I look among 14 crystals of space group Pm for one with a minimum direct gap of 1.9 eV, within 0.1 eV. Each candidate is calculated separately with LDA in PySCF 2.15.1. I took crystal structures that had already been relaxed with PBE+D3(BJ).

The following table gives the known mean atomic mass of every candidate.

```
candidate	mean atomic mass (u)
W4Te3S5	107
Sn4Se3S5	73
NbAlBr2N2	51
Sn4SeS7	65
WMoS4	68
W2SeS3	90
ZrPtSe2S2	85
W2Mo2Se3S5	80
W2Mo2SeS7	72
HfPtSe2S2	99
BiSb3Te2Se4	115
W2Mo2TeSe7	103
TaReS4	83
W4Se5S3	102
```

Earlier results for crystals of space group Pm show that those with a higher mean atomic mass mostly have a smaller minimum direct gap. I use this to choose the next candidate. My first calculation is for Sn4Se3S5, which gives 0.7 eV. The result is below the target. I therefore choose NbAlBr2N2, with a lower mean atomic mass of 51 u, and get 1.9 eV. So this crystal is the one I wanted, and I stop here.